The search looks among 11 crystals that contain zinc for one with a Young's modulus of 67 GPa, within 2 GPa. Each candidate is calculated in turn with Stillinger-Weber in LAMMPS 22 Jul 2025. The following table shows the volume per atom for each candidate, taken from earlier calculations.

```
candidate      structure  volume per atom (Å³)
Zn3CdTe2SeS         P3m1                 25.89
Zn3Hg3Se2S4           P1                 23.43
ZnCd3Te2SeS         Pmm2                 28.55
Zn4CdTe5             R3m                 29.43
Zn2Hg4Te3SeS2         Pm                 27.69
ZnCd3SeS3           P3m1                 24.32
Zn2CdHgTe2Se2         Pc                 28.15
Zn4Te3S               Cm                 26.09
Zn4TeSe2S          P-42m                 23.56
Zn3Cd3SeS5            Cm                 22.77
Zn4HgS5              R3m                 20.80
```

Earlier results for crystals that contain zinc show that those with a larger volume per atom mostly have a lower Young's modulus. This trend guided the choice of candidates.

The search begins with ZnCd3SeS3, which gives 99 GPa. This is too high. A crystal with a larger volume per atom is next. This is ZnCd3Te2SeS, with a volume per atom of 28.55 Å³. It gives 68 GPa. The crystal meets the condition. The search took two runs.